# On the pressure at which HfSnSe3S (P3m1) attains a prescribed lattice parameter c

The question is at which pressure the lattice parameter c of HfSnSe3S (P3m1) reaches 11.182 Å, to within 0.030 Å. Calculations with GPAW 26.7.0 at the LDA level are used to answer it. Calculations are, however, available only at 0, 1.5, 3 and 4.5 GPa, so the answer must be drawn from these settings alone.

The calculation at 0 GPa returns 11.800 Å. Because pressure usually shortens the lattice parameters, a value that is too high indicates which side of the range to explore. The next run, at 3 GPa, yields 11.292 Å. The last step went in the right direction but not far enough, so the next run is at 4.5 GPa, further on. It gives 11.165 Å. As this is within the tolerance of the target, the search is complete, having required three runs in all. An interpolation between the calculated points puts the exact value of 11.182 Å at roughly 4.30 GPa.